# Which biaxial strain in the (0001) plane gives InN (wurtzite) the density we want

So for InN (wurtzite), we're looking for the biaxial strain in the (0001) plane where the density comes out at 6.771 g/cm³, within 0.020 g/cm³. The runs are PET-OMAD-S, done in UPET. The choices are 0, +1.5, +3 and +4.5 %. Those are the only settings we can run.

We start at 0 %. That gives 6.887 g/cm³. Right now we are too high. Here is the physics: stretching a crystal usually lowers its density. That points to +3 %. The result is 6.649 g/cm³.

Put a straight line through those two points. The target sits at roughly +1.5 %. We run +1.5 %, the nearest setting, and get 6.760 g/cm³. Close enough to 6.771 g/cm³. We can stop.